We require the pressure that brings the density of RuMoCN (P-6m2) to 9.431 g/cm³ (tolerance 0.008 g/cm³). Runs were made with VASP 6.6.1 at the PBEsol level. Runs are limited to 0, 2, 4 and 6 GPa, and no intermediate settings are available.

The first run, at 0 GPa, gives 9.383 g/cm³. With the current result too low, the search moves to 2 GPa, because pressure raises the density. The new value is 9.436 g/cm³. The value falls within tolerance, which concludes the search after two runs. Interpolated between runs, the setting for exactly 9.431 g/cm³ is approximately 1.81 GPa.